The estimated Vickers hardness of crystals that contain nitrogen and a search for a chosen value

My aim was to find a crystal among 14 crystals that contain nitrogen with an estimated Vickers hardness of 19 GPa, allowing a deviation of 1 GPa. Each candidate was calculated separately with PBE+D3(BJ) in CP2K.

For each candidate, the mean nearest-neighbour distance is known from earlier calculations, as shown in the following table.

```
candidate          mean nearest-neighbour distance (Å)
B2PN (P-4m2)                                     1.729
In3As2N (I-4m2)                                  2.452
GaN (zinc blende)                                1.965
Al2PN (P-4m2)                                    2.057
AlN (zinc blende)                                1.890
InN (wurtzite)                                   2.178
InN (zinc blende)                                2.181
In2PN (P-4m2)                                    2.314
Ga4SbPN2 (I-42m)                                 2.172
GaAlN2 (P-4m2)                                   1.910
GaIn2N3 (I-4m2)                                  2.083
InAlN2 (P-4m2)                                   1.982
B4PN3 (P-43m)                                    1.661
Sn3N4 (P6_3/m)                                   2.045
```

Since earlier results for crystals that contain nitrogen show that a larger mean nearest-neighbour distance mostly means a lower estimated Vickers hardness, I used the mean nearest-neighbour distance to decide where to look next. The search started with In3As2N, whose estimated Vickers hardness turned out to be 4 GPa. Because the result was too low, I looked for a smaller mean nearest-neighbour distance and chose Ga4SbPN2 at 2.172 Å. I got 5 GPa. This was too low, so I chose a crystal with a smaller mean nearest-neighbour distance next: GaAlN2, whose mean nearest-neighbour distance is 1.910 Å. It gave 17 GPa. A straight line through the last two results puts the target at a mean nearest-neighbour distance of about 1.866 Å. Of the candidates left, AlN (1.890 Å) comes nearest, and it gave 19 GPa. So this is the crystal I was searching for, and I stopped at this point.